We look for the biaxial strain in the (11-20) plane at which LiTaO3 (R3c) has a minimum direct gap of 5.551 eV, within 0.020 eV, using HSE06@PBE in GPAW 26.7.0. The crystal structures were relaxed beforehand with PBEsol. Runs are possible only at the following settings: -2.4, -1.2, 0, +1.2 and +2.4 %.

We start at 0 % and obtain 5.677 eV.
We are above the target and cannot yet tell which way to move, so we run at -2.4 %. The result is 5.819 eV.
A straight line through the two latest results hits the target at about +2.1 %. The closest setting is +2.4 %, with a result of 5.460 eV.
A linear estimate from the last two runs puts the target near +1.2 %. We run at +1.2 %, the closest setting available, and get 5.557 eV.
This result is close enough to 5.551 eV, so we stop here.